Target: a lattice parameter a of 6.073 Å for CdSe (zinc blende), within 0.010 Å. Variable: share of Se replaced by S. Method: PET-MAD-S 1.6 in UPET 0.3.1. Runs are available only at 0, 25, 50, 75 and 100 %.

Run 1 at 50 % yields 6.003 Å.

The result falls short of the target, but one point does not fix the direction. Second run at 75 %: 5.939 Å.

A straight line through the last two runs reaches the target at about 23 %. The nearest available setting, 25 %, gives 6.068 Å.

The target was 6.073 Å. This result is within tolerance, and the search stops here.